# Finding the strain along [001] under uniaxial stress at which SnPbSeS (Pmm2) has the desired volume per atom

This search concerns SnPbSeS (Pmm2): which strain along [001] under uniaxial stress brings its volume per atom to 25.469 Å³, within 0.030 Å³? Each run is a calculation with LDA in CP2K 2026.2. The available settings are limited to -4.5, -3, -1.5 and 0 %, and no runs can be made at other values.

At -4.5 %, the first calculation yields 24.951 Å³. It is known that stretching a crystal usually gives it more volume. With the current value too low, this points to -1.5 % as the next setting, which gives 25.303 Å³.

The last two runs, joined by a straight line, point to about -0.1 %. At 0 %, the nearest setting available, the result is 25.470 Å³. This value meets the tolerance, and no further runs are needed.

A summary of the runs, in the sequence in which they were made, is given below.

| strain (%) | volume per atom (Å³) |
|---|---|
| -4.5 | 24.951 |
| -1.5 | 25.303 |
| 0 | 25.470 |